# What share of Zn replaced by Mg gives Zn4CoO5 (Immm) the Young's modulus we are after

You wanted to know what share of Zn replaced by Mg brings the Young's modulus of Zn4CoO5 (Immm) to 188.1 GPa, give or take 3.0 GPa. I ran MACE-MPA-0 calculations in MACE 0.3.16 to find out. We can run at 0, 25, 50, 75 and 100 %, but not at anything in between or beyond those.

The first run, at 0 %, gave 161.4 GPa.

The first run used a setting at one end of the range, and its result was too low. That leaves only the settings on one side, so I tried 50 % next, which gave 189.6 GPa.

That falls within the tolerance, so no further runs were needed.